# Screening of crystals with the Heusler structure for a chosen density

Using MACE 0.3.16 with MACE-MPA-0, the density was computed candidate by candidate to find which of 9 crystals with the Heusler structure comes to 3.8 g/cm³ within 0.3 g/cm³. Each candidate's mean atomic mass, known before the search, is shown below.

```
candidate  mean atomic mass (u)
Li2LaIn                      67
Li2LaAl                      45
LiGa2Ir                      85
LiIn2Pd                      86
AlNi2W                       82
MnCo2Ge                      61
Li2LaGa                      56
ScZn2Ru                      69
CsNa2Sb                      75
```

In earlier results for crystals with the Heusler structure, a higher mean atomic mass usually came with a higher density. Candidates were selected with this in mind.

First in line is Li2LaGa, yielding 4.6 g/cm³.

The value lies above the target. The search therefore moves to Li2LaAl, whose mean atomic mass of 45 u is lower, and obtains 3.5 g/cm³.

This crystal is therefore the one sought, and the search ends here.